## Which biaxial strain in the (11-20) plane gives MgO (wurtzite) the wanted band gap

The aim is to find the biaxial strain in the (11-20) plane at which the band gap of MgO (wurtzite) comes to 5.648 eV, within 0.006 eV, using G0W0@PBE calculations in VASP. Structures used here come from an earlier relaxation with PBEsol. Calculations can be carried out only at the following settings: 0, +1, +2 and +3 %.

The first run, at 0 %, gives 5.673 eV. With the first run at the end of the available range and its result too high, all remaining candidates lie on one side. +1 % is tried next and gives 5.645 eV. Here the result falls within the tolerance, which concludes the search.